### Which of the crystals of space group Cmmm that contain oxygen has the density I was after

I searched 13 crystals of space group Cmmm that contain oxygen for a density of 9.20 g/cm³, with a tolerance of 0.20 g/cm³, calculating one candidate at a time with PET-OMat-S in UPET 0.3.1.

The table below gives the known mean atomic mass of each candidate.

```
candidate   mean atomic mass (u)
HfNb2Pb3O9                    75
TiNbO4                        34
TiSiO4                        23
Si3SnO8                       28
Nb3VO8                        38
NbFeO4                        35
HfTi2WO8                      49
MoSnO4                        46
TiSnO4                        38
TaNb3O8                       49
PtRhO4                        60
TiGeO4                        31
AlSbSe2O2                     56
```

In earlier results for crystals of space group Cmmm that contain oxygen, the ones with a higher mean atomic mass mostly had a higher density, which is what I used here.

I began with Si3SnO8. Its density comes out at 5.03 g/cm³. That is too low. The next candidate has a higher mean atomic mass. It is PtRhO4, at 60 u, and it gives 9.14 g/cm³. This crystal is the one I was searching for.